Selecting a crystal from films with (0001) faces by its electron affinity

Using LDA in SIESTA 5.4.2, I calculate the electron affinity of 11 films with (0001) faces one at a time until one reaches 4.26 eV within 0.10 eV. The mean nearest-neighbour distance of each candidate is known from earlier calculations and is listed below.

```
candidate       crystal structure                     film  mean nearest-neighbour distance (Å)
Ge5S4O6(0001)                   –   10 Å, S at the surface                                1.885
In2O3(0001)                  R-3c                    4.8 Å                                2.029
Ge5Se4O6(0001)                  –  10 Å, Se at the surface                                1.953
Sb(0001)                     R-3m                    3.7 Å                                2.933
MgO(0001)                       –  11 Å, Mg at the surface                                2.034
Si3N4(0001)                P6_3/m                    4.4 Å                                1.666
GeO2(0001)                 P3_121                   11.2 Å                                1.755
Mg3Zn2O5(0001)                  –  11 Å, Zn at the surface                                2.034
Na3P(0001)               P6_3/mmc                    4.4 Å                                2.815
Rh2O3(0001)                  R-3c                    9.3 Å                                1.954
Na3Bi(0001)              P6_3/mmc                   19.3 Å                                3.090
```

Earlier results for films with (0001) faces show that those with a larger mean nearest-neighbour distance mostly have a smaller value of electron affinity. I use this to choose the next candidate.

My first run is for GeO2(0001), and the result is 5.59 eV.

That is too high, so I take a crystal with a larger mean nearest-neighbour distance next: MgO(0001), whose mean nearest-neighbour distance is 2.034 Å. It gives 2.30 eV.

A linear estimate from the last two results gives a mean nearest-neighbour distance of roughly 1.868 Å. The closest remaining candidate is Ge5S4O6(0001) (1.885 Å), which yields 4.24 eV.

With this crystal the search is complete after three runs.